The aim is to find which of 14 crystals of space group P-3m1 that contain phosphorus has a volume per atom of 16.53 Å³, within 0.50 Å³. The volume per atom is calculated for one candidate at a time with PET-OMat-S in UPET 0.3.1.

The mean atomic mass of each candidate is already known and is listed below.

```
candidate   mean atomic mass (u)
CrNiP2                      43.2
Zr2PC                       56.4
AlIn2P3                     58.3
Mg3P2                       27.0
MnNiP2                      43.9
CrMoP2                      52.5
BaSrPt2P2                  112.8
NbMnP2                      52.4
BaZn2P2                     66.0
Na6BiP                      47.2
TiMnP2                      41.2
AlSb2P3                     60.6
Na3As2PH18                  11.2
Y2PTe2S                     82.7
```

Earlier results for crystals of space group P-3m1 that contain phosphorus show that a higher mean atomic mass mostly goes with a larger volume per atom. This tendency guided the choice of candidates. The search begins with AlIn2P3, which gives 19.47 Å³. This result is too high, so a crystal with a lower mean atomic mass is taken next: CrNiP2, with 43.2 u. It gives 12.55 Å³. A straight line through the last two results puts the target at a mean atomic mass of about 51.9 u. Of the remaining candidates, NbMnP2 comes nearest, with 52.4 u, and gives 14.73 Å³. The value falls short of the target. The next candidate therefore has a higher mean atomic mass: Zr2PC, at 56.4 u, which gives 15.66 Å³. The search ended without a result. On the evidence of the computed values and the rule that guided the selection, the sought crystal would have a mean atomic mass between 56.4 u and 58.3 u, but none of the remaining untried candidates falls within that range. The closest value obtained was that of Zr2PC, at 15.66 Å³.